### Finding the pressure at which Nb3Sn (Cu3Au type) reaches a target lattice parameter a

Target: a lattice parameter a of 4.1923 Å for Nb3Sn (Cu3Au type), within 0.0030 Å. Setting to vary: pressure. Each value is calculated with PET-MAD-S 1.6 in UPET 0.3.1. Only 0, 1.5, 3 and 6 GPa can be used as settings.

At 1.5 GPa, the first run gives 4.2043 Å. The current result is too high. We know that pressure usually shortens the lattice parameters. So we move to 6 GPa. The result there is 4.1648 Å. Draw a straight line through the last two points. It hits the target near 2.9 GPa. The next run is at 3 GPa and gives 4.1906 Å. This is within the tolerance. The search ends after three runs.